# BaTiO3 (P4mm): setting the mean nearest-neighbour distance by biaxial strain in the (001) plane

This entry tracks a search over biaxial strain in the (001) plane for BaTiO3 (P4mm). The target is a mean nearest-neighbour distance of 2.078 Å within 0.001 Å, and each run uses PET-MAD-S 1.6 in UPET. Only -0.75, 0, +0.75 and +1.5 % are available as settings for the runs.

A first run is made at +1.5 % and gives 2.102 Å.

Because stretching a crystal usually moves its atoms apart, a value that is too high means stepping toward 0 %. Result: 2.086 Å.

Drawing a straight line through the two latest results puts the target at about −0.75 %, so −0.75 % is used as the nearest available setting. Result: 2.078 Å.

Close enough to 2.078 Å. Done after three runs.

Below is the full list of runs, kept in the order in which they were done.

<table>
<tr><th>strain (%)</th><th>mean nearest-neighbour distance (Å)</th></tr>
<tr><td>1.5</td><td>2.102</td></tr>
<tr><td>0</td><td>2.086</td></tr>
<tr><td>−0.75</td><td>2.078</td></tr>
</table>